Our goal was a lattice parameter c of 11.177 Å, within 0.040 Å, for AlH3 (R-3c). The question was which pressure gave this, and we found out by calculation with PBEsol in Quantum ESPRESSO. We could only run calculations at 0, 5, 10, 15 and 20 GPa, so we limited the search to these settings.

At 0 GPa, the first calculation gave 11.772 Å. At this point the value was too high. We knew that pressure usually shortens the lattice parameters, so we chose 5 GPa as the next setting, on the side that this pointed to. It gave 11.540 Å. We drew a straight line through the last two results. It crossed the target at about 12.8 GPa, so we ran the nearest available setting, 15 GPa, and got 11.178 Å. The value lay within the tolerance, and the search was complete after three runs.

To review the procedure, the table below shows every run in the order in which it was performed.

```
pressure (GPa),c (Å)
0,11.772
5,11.540
15,11.178
```